Among 11 crystals that contain tin, one with a band gap of 3.3 eV, within 0.1 eV, is to be found. Candidates are calculated one by one with PBE+D3(BJ) in CP2K. The table below lists the mean nearest-neighbour distance for each candidate, taken from earlier calculations.

```
candidate           mean nearest-neighbour distance (Å)
CuSnO2 (Pm)                                       2.090
ZnSnN2 (R3m)                                      2.056
K2SnPbO3 (C2)                                     2.319
Sn3Se4S2 (P-1)                                    2.667
SnSiO4 (I-4)                                      1.695
Si2Ge3Sn3 (Pmm2)                                  2.556
SnSiO4 (C2)                                       1.772
SrSn3 (Cu3Au type)                                3.423
SrSnO3 (P6_3/mmc)                                 2.264
CuSn (NiAs type)                                  2.619
Si2GeSnO8 (P1)                                    1.703
```

For crystals that contain tin, earlier results suggest that the band gap tends to be smaller when the mean nearest-neighbour distance is larger. We let this guide the search.

A calculation for SrSnO3 comes first and yields 2.0 eV.

This is too low, so we turn to a crystal with a smaller mean nearest-neighbour distance: SnSiO4 (C2), with 1.772 Å. It gives 2.5 eV.

The value falls short, which points to a crystal with a smaller mean nearest-neighbour distance. For SnSiO4 (I-4) (mean nearest-neighbour distance 1.695 Å) the calculation yields 3.3 eV.

This crystal meets the requirement, and we stop here after three runs.